**The pressure that gives Sc3AlInN5 (R3m) a chosen mean nearest-neighbour distance**

This search looks for the pressure that brings the mean nearest-neighbour distance of Sc3AlInN5 (R3m) to 2.1870 Å. A deviation of up to 0.0010 Å is accepted. All runs use PET-MAD-S 1.6 in UPET. The set of possible settings was limited to 0, 2, 4 and 6 GPa.

We begin at 0 GPa. The result is 2.2006 Å.

The result so far is too high. It is known that pressure usually brings the atoms closer together. The next run therefore uses 4 GPa. It gives 2.1871 Å.

The result is within the tolerance. No further runs are needed.